## AlGaO3 (Cm): finding the biaxial strain in the (100) plane that gives a target mean nearest-neighbour distance

The aim was a mean nearest-neighbour distance of 1.8488 Å for AlGaO3 (Cm), within 0.0006 Å, by varying the biaxial strain in the (100) plane. Calculations used MACE-MPA-0 in MACE 0.3.16. Only -0.75, 0, +0.75 and +1.5 % are available as settings for the runs.

The run at 0 % gives 1.8412 Å.

It is known that stretching a crystal usually moves its atoms apart. The result so far was too low, so the next setting was +0.75 %. This gave 1.8449 Å.

From a straight line through the last two results, the target lies at about +1.54 %. At +1.5 %, the closest setting, the value is 1.8486 Å.

This lies within the tolerance, which ends the search after three runs.

The following table gives every run, in the order in which it was carried out.

```
strain (%)  mean nearest-neighbour distance (Å)
0                                        1.8412
0.75                                     1.8449
1.5                                      1.8486
```